This section determines the biaxial strain in the (010) plane that gives TiW (Cmmm) a density of states near the Fermi level of 1.53 states/eV per atom, within 0.01 states/eV per atom, from PBE calculations in CP2K. The available settings are limited to 0, +1, +2 and +3 %.

The search begins at 0 %, which gives 1.40 states/eV per atom.
Because the first run already sits at the end of the available range and its result is too low, the search continues on the one remaining side with +1 %, which yields 1.43 states/eV per atom.
A further step in the same direction, to +2 %, gives 1.48 states/eV per atom.
A straight line through the last two runs reaches the target at about +3.0 %. The nearest available setting is +3 %, which gives 1.53 states/eV per atom.
We reach the target at +3 % with 1.53 states/eV per atom, using four runs altogether.